# Which strain along [010] under uniaxial stress gives the wanted volume per atom for Mg2Al3GaO8 (Cm)

Target: a volume per atom of 10.044 Å³ for Mg2Al3GaO8 (Cm), within 0.006 Å³. I vary the strain along [010] under uniaxial stress and calculate with PBEsol, using VASP. Runs are possible at -2.4, -1.2, 0, +1.2 and +2.4 % only.

The first run, at +2.4 %, gives 10.121 Å³.

So far the result is too high. I know that stretching a crystal usually gives it more volume. That points to +1.2 %, and there I got 10.092 Å³.

The last two points, joined by a straight line, put the target near -0.8 %. Closest available: -1.2 %. It gives 10.030 Å³.

The target lies between the results at -1.2 % and +1.2 %, so I try 0 %. It gives 10.061 Å³.

No setting meets the tolerance. The target lies between the results of -1.2 % and 0 %, but neither is close enough. The closer one is -1.2 %, with 10.030 Å³. A straight line between the two results reaches 10.044 Å³ at about -0.7 %.

For reference, I list the runs above in chronological order.

```
strain (%)  volume per atom (Å³)
2.4                       10.121
1.2                       10.092
-1.2                      10.030
0                         10.061
```